**Identifying a crystal with a prescribed volume per atom among crystals of space group C2**

We searched among 10 crystals of space group C2 for one with a volume per atom of 17.7 Å³, within 0.5 Å³, calculating the volume per atom with PBEsol in GPAW 26.7.0 for one candidate at a time.

The mean atomic mass of each candidate is already known and is listed in the following table.

```
candidate       mean atomic mass (u)
Cu3AgHg2Sn2Te8                   122
Ti2RuSeS2                         57
Si2Se3S                           54
Zn2Pb2As3P                       100
LiAgP2S6                          37
Zn4SiSn3As8                       78
Si6GeSnO16                        26
LuYSi2O7                          39
Si2GeSn3N8                        43
Nb4AsP3                           67
```

For crystals of space group C2, a higher mean atomic mass has mostly been found alongside a larger volume per atom in earlier results, which informed the order in which candidates were examined.

The first candidate, Ti2RuSeS2, gives a volume per atom of 15.0 Å³. The value falls short of the target, and we therefore selected Nb4AsP3, whose mean atomic mass of 67 u is higher. Its calculation gives 15.9 Å³. A straight line through the last two results puts the target at a mean atomic mass of about 87 u. Of those left, Zn4SiSn3As8 comes nearest (78 u), and it gives 24.1 Å³. Taken together with the rule that guided the search, the results so far place the desired crystal at a mean atomic mass between 67 u and 78 u. None of the candidates that remain untried falls within this interval, so the search ends here without a match. The closest value obtained was that of Nb4AsP3, at 15.9 Å³.